## The biaxial strain in the (0001) plane at which MoSnS4 (P-6m2) reaches a chosen density

The task is to find the biaxial strain in the (0001) plane at which the density of MoSnS4 (P-6m2) reaches 4.61 g/cm³, within 0.02 g/cm³. We answer it with r2SCAN+rVV10 calculations in VASP 6.6.1. Here the available settings are -2.4, -1.2, 0, +1.2 and +2.4 %, and results exist for no others.

We begin at 0 % and obtain 4.70 g/cm³.

We know that stretching a crystal usually lowers its density. With the value so far too high, this tells us to continue with +1.2 %, and that run yields 4.62 g/cm³.

Since this lies within the tolerance of the target value, we stop here, having made two runs in total.